**Density of ReMo3S8 (P-6m2) as a function of biaxial strain in the (0001) plane**

Calculations in GPAW with PBE+D3(BJ) are used here. They should find the biaxial strain in the (0001) plane at which ReMo3S8 (P-6m2) reaches a density of 6.13 g/cm³, within 0.02 g/cm³. Only a limited set of settings is available. It consists of -3.6, -2.4, -1.2 and 0 %.

The first run, at 0 %, gives 5.91 g/cm³. We know that stretching a crystal usually lowers its density. The current value is too low. This points to −1.2 % as the next setting. The result is 6.01 g/cm³.

By a straight line through the last two points, the target lies at about −2.6 %. The run at −2.4 %, the nearest setting, gives 6.12 g/cm³. That is close enough to 6.13 g/cm³. The search stops after three runs.